The goal is a maximum zone-centre phonon frequency without LO shift of 1160 cm⁻¹ for SiC7 (P-43m), within 2 cm⁻¹, by adjusting the biaxial strain in the (001) plane. The runs below were done with PET-OMat-S in UPET. The set of settings is fixed at 0, +0.8, +1.6 and +2.4 %, and runs outside that set are not possible.

The first calculation is at 0 % and yields 1195 cm⁻¹. At an end of the range, the first value was too high. There is nothing further out to try, so the search steps inward to +0.8 %, where the value is 1183 cm⁻¹. A straight line through the last two runs reaches the target at about +2.33 %. The nearest available setting is +2.4 %, which gives 1160 cm⁻¹. That counts as a match for the target, and the search is finished after three runs.

The full list of runs, in the order they were carried out, is below.

<table>
<tr><th>strain (%)</th><th>max. phonon at Γ, no LO shift (cm⁻¹)</th></tr>
<tr><td>0</td><td>1195</td></tr>
<tr><td>0.8</td><td>1183</td></tr>
<tr><td>2.4</td><td>1160</td></tr>
</table>